## Mean nearest-neighbour distance of Zr2TiMoSi8 (Amm2) as a function of shear strain between [100] and [001]

The runs below seek the shear strain between [100] and [001] at which Zr2TiMoSi8 (Amm2) has a mean nearest-neighbour distance of 2.5204 Å, within 0.0009 Å. All of them were carried out with PBEsol in VASP. Calculations in this data set can be run only at 0, +1.2, +2.4 and +3.6 %, and no intermediate settings are available.

The initial run is made at +3.6 % and gives 2.5065 Å. The search began at one end of the settings, where the result turned out too low. Only one direction was left open after that, and the following run, at +1.2 %, gave 2.5206 Å. This is within the tolerance of the target, so the search ended here after two runs. If the runs are interpolated, exactly 2.5204 Å is expected at about +1.23 %.